Finding a crystal with a given lattice parameter a among crystals of space group P3m1 that contain iodine

The task was to identify, among 12 crystals of space group P3m1 that contain iodine, a crystal with a lattice parameter a of 4.267 Å ± 0.020 Å. I calculated candidates one by one using PET-OMat-S+D3(BJ) in UPET. Below, each candidate is shown with its mean atomic mass, known in advance.

| candidate | mean atomic mass (u) |
|---|---|
| HgPbI4 | 153 |
| LuCuAsI | 110 |
| Zn4P2IBr | 66 |
| Mg2IBr3 | 69 |
| Be2SbI | 67 |
| CdPbI4 | 138 |
| LuCuIN | 95 |
| ZnPbI4 | 130 |
| LuCuBiI | 144 |
| Ca2SbI | 82 |
| Zn2PI | 72 |
| BiTeI | 154 |

I guide the choice by a trend seen in earlier results for crystals of space group P3m1 that contain iodine: those with a higher mean atomic mass mostly have a larger lattice parameter a.

My first calculation was for LuCuIN. It gave 3.724 Å.

The result is below the target. Next came BiTeI, with a higher mean atomic mass of 154 u, which gave 4.347 Å.

The two latest results, joined by a straight line, point to a mean atomic mass of roughly 146 u. I chose LuCuBiI, whose mean atomic mass of 144 u is closest, and got 4.461 Å.

Against the rule of thumb, LuCuBiI moved away from the target. Since the mean atomic mass does not decide everything, I carried on. To bring the value down, I picked LuCuAsI, with a lower mean atomic mass (110 u), and got 4.254 Å.

This is the crystal the search was meant to find, and no further candidates need checking.